Goal: an energy above the undeformed crystal of 37 meV/atom for Cu2ZnSnS4 (I-4), within 2 meV/atom, by choosing the isotropic strain. Method: LDA, run in the unnamed plane-wave code. Only the settings +0.75, +1.5, +2.25 and +3 % are open to us.

The first run, at +2.25 %, gives 22 meV/atom.

At this point the value is too low. A known fact helps here: the energy rises as the crystal is deformed further. It points the search toward +3 %. The value for +3 % is 37 meV/atom. The result is close enough to 37 meV/atom. The search is complete after two runs.